Using PET-OMat-S in UPET, we searched for the biaxial strain in the (0001) plane at which CdGeN2 (P3m1) has a density of 6.126 g/cm³, within 0.010 g/cm³. Only 0, +1, +2 and +3 % are available as settings for the runs.

At 0 %, the result is 6.307 g/cm³. The current result is too high. Because stretching a crystal usually lowers its density, the search moved to +2 %, which gave 6.125 g/cm³.

At +2 %, the value of 6.125 g/cm³ meets the target of 6.126 g/cm³. Interpolated between runs, 6.126 g/cm³ is reached at about +1.99 %.